### Finding a crystal with a chosen shear modulus among crystals that contain titanium

The search covers 10 crystals that contain titanium. Its aim is a shear modulus of 85.2 GPa, within 6.0 GPa. Each step is one calculation with PET-OMat-S in UPET.

The following table shows the formation energy for each candidate. The values come from earlier calculations.

| candidate | formation energy (eV/atom) |
|---|---|
| TiMo (Cmmm) | −0.0763 |
| Ti7C3N4 (I4mm) | −1.4172 |
| Ti2Al5Co (P4/mmm) | −0.4205 |
| ZrHf2TiC2N2 (P3m1) | −1.2187 |
| TiTa2Mo3 (P4/mmm) | −0.1267 |
| TiNbAl2Pt4 (P4/mmm) | −0.8081 |
| Ti3Co4Ag (R-3m) | −0.2579 |
| TiTaNbN3 (P-62m) | −1.2936 |
| Ti4CoNiCu2 (P2_1/m) | −0.1990 |
| Ti2CrMo5N8 (P3m1) | −0.7432 |

For crystals that contain titanium, the formation energy and the shear modulus tend to move in opposite directions. A higher formation energy usually means a lower shear modulus. The search uses this pattern.

For TiMo, the first candidate, the shear modulus is 29.2 GPa. The value is too low. The search moves to a lower formation energy. For Ti2Al5Co, with −0.4205 eV/atom, the result is 71.5 GPa. This is below the target. The next candidate should have a lower formation energy. The choice is Ti2CrMo5N8 (−0.7432 eV/atom), which gives 185.3 GPa. No match was found. For the wanted crystal, the formation energy should lie between −0.7432 eV/atom and −0.4205 eV/atom. This follows from the results so far and from the rule that guided the search. No candidate left untried falls between these values. The result nearest to this range was that of Ti2Al5Co, at 71.5 GPa.